## Screening crystals of space group Cm for a target Debye temperature

This section searches 11 crystals of space group Cm for one with a Debye temperature of 514.25 K, within 10.00 K, calculating one candidate at a time with MACE-MPA-0 in MACE 0.3.16. Already available for all candidates is the mean atomic mass, listed here.

```
candidate     mean atomic mass (u)
Si5GeSn2C2                    47.4
MnZnCd2Te4                   106.9
Mg2ZnCdTe4                    92.1
MgSn5O6                       59.5
MgCdO2                        42.2
Y2TaAsO8                      46.8
Si3Ge9Sn4                     75.8
MgCu5O6                       36.5
ZrHfTa2Nb2N6                  75.1
Al4Ni3                        40.6
SiGeSN2                       32.2
```

In earlier results for crystals of space group Cm, those with a higher mean atomic mass were mostly the ones with a lower Debye temperature. This is used to pick the next candidate. The search begins with MgCdO2, which gives 333.60 K. For SiGeSN2, chosen for its lower mean atomic mass of 32.2 u after a result that was too low, the calculation gives 514.61 K. That is close enough to 514.25 K, so the search stops after two runs.